The aim here is to find the biaxial strain in its plane for which Mg2SnBr6 (single layer) has an ionisation energy of 6.590 eV, within 0.010 eV, using HSE03 calculations in VASP. The crystal structures had been relaxed with PBEsol before these calculations. Runs are limited to -1.6, -0.8, 0, +0.8 and +1.6 %, and no intermediate settings are available.

At +0.8 %, the starting point, the result is 6.721 eV. As the result is too high and the direction of change is not yet known, a second calculation follows at -0.8 %. It yields 6.611 eV.

This step went the right way without reaching the target. Continuing in the same direction to -1.6 % gives 6.557 eV. None of the available settings gives a result within the tolerance of the target value. The target, 6.590 eV, lies between the results for -1.6 % and -0.8 %, which are adjacent settings. The closest result is 6.611 eV, for -0.8 %, and a straight line between the two results meets the target at about -1.11 %.